We looked for the biaxial strain in the (100) plane that brings the density of TiNbN2 (P4/mmm) to 6.949 g/cm³, with a tolerance of 0.010 g/cm³, using MACE-MPA-0 in MACE 0.3.16. The calculations could be done at -2, -1, 0, +1 and +2 % only.

The first run, at 0 %, gives 6.815 g/cm³. Our current value is too low. From physics we expect that stretching a crystal usually lowers its density. Following that, we chose -1 %, and it gave 6.885 g/cm³.

Drawing a straight line through the last two results puts the target near -1.9 %, so we ran the closest available setting, -2 %, and got 6.956 g/cm³. This is close enough to 6.949 g/cm³, and we are done after three runs.